# Searching crystals of space group R-3m for a wanted minimum direct gap

This entry searches 10 crystals of space group R-3m for one with a minimum direct gap of 1.225 eV, allowing 0.050 eV. I calculate candidates in turn with LDA, using PySCF. These calculations start from structures relaxed earlier with PBEsol.

Here is the mean atomic mass of each candidate, known beforehand.

```
candidate,mean atomic mass (u)
LiScS2,29.00
CdCN2,38.11
Ba2AsCl,96.26
K4TaAlCl12,43.87
Ca2PBr,47.76
Pb2SeS,131.36
Ca2PI,59.51
Ba2SbCl,107.97
RbScS2,48.64
Ba2PCl,85.27
```

For crystals of space group R-3m, those whose mean atomic mass is higher have mostly had a minimum direct gap that is smaller, according to earlier results. That guides which candidate comes next. The calculation for Ca2PBr, the first candidate, gives 1.799 eV. Too high, so I pick Ba2PCl, whose mean atomic mass is higher at 85.27 u. Its result is 1.232 eV. With this, the crystal that meets the target of 1.225 eV is found, and the search ends.